Screening of crystals that contain nitrogen for a prescribed effective electron mass

Target: effective electron mass of 0.175 mₑ, tolerance 0.006 mₑ. Candidates: 9 crystals that contain nitrogen. Method: PBE. Program: VASP 6.6.1. Calculations are made one candidate at a time. For each candidate, the band gap from earlier calculations is as follows.

```
candidate     structure  band gap (eV)
InAlN2           Pmn2_1           0.98
Sc3Al2InN6         P3m1           1.71
Mg3Zn3N4           P2/m           0.91
Sc10GaInN12        C2/m           0.44
Mg4Hf2SiSnN8         P1           2.32
AlAgSi2N4           I-4           1.70
Sc2Al3GaN6          P-1           1.35
Ga6AsN5            P31m           0.82
Si3GeSn2N8           C2           1.69
```

For crystals that contain nitrogen, earlier results indicate that band gap and effective electron mass mostly rise together: a larger band gap goes with a larger effective electron mass. This relation is used to select candidates. Starting with Si3GeSn2N8, the calculation yields an effective electron mass of 0.271 mₑ. Since the value exceeds the target, the search moves to a smaller band gap. InAlN2, at 0.98 eV, gives 0.171 mₑ. The search is complete: the crystal sought has been identified after two runs.